Choosing the strain along [001] under uniaxial stress that gives FeCo (CsCl type) a wanted magnetocrystalline anisotropy per volume

For FeCo (CsCl type), where does the magnetocrystalline anisotropy per volume hit 0.34 MJ/m³, to within 0.02 MJ/m³, as we vary the strain along [001] under uniaxial stress? We find out with PBEsol in the unnamed plane-wave code. Keep in mind, though, that runs are possible at -0.8, 0, +0.8 and +1.6 % and nowhere in between.

Our opening run at +0.8 % yields 0.17 MJ/m³. Too low, but one run alone doesn't show the direction, so we try +1.6 % next and get 0.34 MJ/m³. That result is within the tolerance, and the search ends.